### Searching among crystals that contain gallium for a crystal with a chosen minimum direct gap

Which of 13 crystals that contain gallium has a minimum direct gap of 3.3 eV, to within 0.1 eV? The minimum direct gap is calculated for one candidate after another with LDA in CP2K 2026.2. These results rest on structures relaxed earlier with PBEsol.

Known values of mean atomic mass for the candidates are collected below.

```
candidate	structure	mean atomic mass (u)
Sc5GaInN7	Cm	36
Sc2GaN3	Immm	34
GaInN2	P-4m2	53
AlGaIn3N5	Cm	51
AlGa3In2N6	Cm	46
AlGaIn2N4	P3m1	48
Y2VGaO7	Cm	37
GaAlN2	P4/nmm	31
Sc2AlGaN4	Cm	30
Sc2AlGa2N5	I-4m2	33
NaGaO2	R-3m	31
AlGaO3	Cm	29
VGaC2	R3m	36
```

For crystals that contain gallium, earlier results indicate that minimum direct gap mostly falls where mean atomic mass is higher. The search uses this to pick candidates. The search begins with Sc2AlGa2N5, which gives 2.2 eV. Too low. Next is AlGaO3, whose mean atomic mass of 29 u is lower, with a result of 3.2 eV. This crystal is the one that was looked for, and the search ends here.